We wish to determine the pressure for which W (bcc) has a Drude plasma energy of 7.858 eV, allowing a tolerance of 0.030 eV. Each trial is a calculation with PBE+rVV10L, carried out in VASP 6.6.1. Calculations are available only at the following settings: 0, 4, 8, 12 and 16 GPa.

At 0 GPa, the initial run gives 7.473 eV.
The first run was placed at one end of the range of settings, and its result came out too low. Only settings on one side are left to try, so the search moves to 4 GPa, which gives 7.601 eV.
A straight line through the last two runs reaches the target at about 12.0 GPa. The nearest available setting is 12 GPa, which gives 7.861 eV.
The result is within the tolerance, so the target of 7.858 eV is met and no further runs are needed.

We now collect the runs described above in a single table, keeping the order in which they were made.

| pressure (GPa) | Drude plasma energy (eV) |
|---|---|
| 0 | 7.473 |
| 4 | 7.601 |
| 12 | 7.861 |